Sought is the crystal among 9 crystals of space group I4/m with a mean nearest-neighbour distance of 2.07 Å, within 0.03 Å. The mean nearest-neighbour distance is calculated one candidate at a time with PET-OMAD-S in UPET.

The following table gives the mean atomic mass of each candidate, known in advance.

| candidate | mean atomic mass (u) |
|---|---|
| Ba2CaWO6 | 59.46 |
| Sr2MgMoO6 | 39.15 |
| Ti5Se4 | 61.69 |
| Sr2ZnMoO6 | 43.26 |
| Sr2MgWS6 | 57.57 |
| Ti5Te4 | 83.30 |
| Ti5S4 | 40.84 |
| In2Te5 | 123.95 |
| TiAu4 | 167.15 |

In choosing among the candidates, use is made of the observation that, for crystals of space group I4/m, a higher mean atomic mass mostly goes with a larger mean nearest-neighbour distance.

1. A mean nearest-neighbour distance of 2.44 Å is obtained for Ti5S4, the first candidate.
2. Too high. A lower mean atomic mass is chosen next, that of Sr2MgMoO6 (39.15 u), which yields 2.06 Å.

The search among the crystals ends here, since this one fulfils the condition.